# Locating a wanted formation energy among crystals of four elements

This entry searches 11 crystals of four elements for a formation energy of -2.65 eV/atom within 0.10 eV/atom, calculating one candidate at a time by PBE in Quantum ESPRESSO. The following table collects the volumes per atom of the candidates, taken from earlier calculations.

```
candidate    structure  volume per atom (Å³)
Cd7Te2Se2S3       Imm2                 29.86
HfTaGaCo3        P-6m2                 13.66
TiCdSO2         P4/mmm                 15.00
YNi2P2C         I4/mmm                 13.51
AlGa2As2N         P3m1                 19.43
K2TaNbO6        P4/mmm                 13.05
Li2NbBiO6          R32                 11.58
ZrTiMo2Si4        Pmm2                 15.86
Zr2HfGeO8        P-42m                 11.00
Ba2NbRuO6        Fm-3m                 13.58
Sc2TaNbO8           P2                 11.86
```

Earlier results for crystals of four elements show that those with a larger volume per atom mostly have a higher formation energy, and I use this to guide the choice.

The first candidate is AlGa2As2N, and its formation energy comes out as -0.21 eV/atom. Too high. I therefore pick Zr2HfGeO8, whose volume per atom is smaller at 11.00 Å³, and obtain -3.00 eV/atom. A linear estimate from the last two results places the target near a volume per atom of 12.06 Å³. The closest remaining candidate is Sc2TaNbO8 (11.86 Å³). It gives -3.13 eV/atom. Contrary to the rule of thumb, Sc2TaNbO8 lands further from the target. The volume per atom evidently does not decide everything, and the search goes on. To bring the value up I take HfTaGaCo3, whose volume per atom of 13.66 Å³ is larger. It yields -0.33 eV/atom. The value exceeds the target. Next comes K2TaNbO6, with a smaller volume per atom of 13.05 Å³, and it gives -2.59 eV/atom. This crystal fits -2.65 eV/atom, and it ends the search after five runs.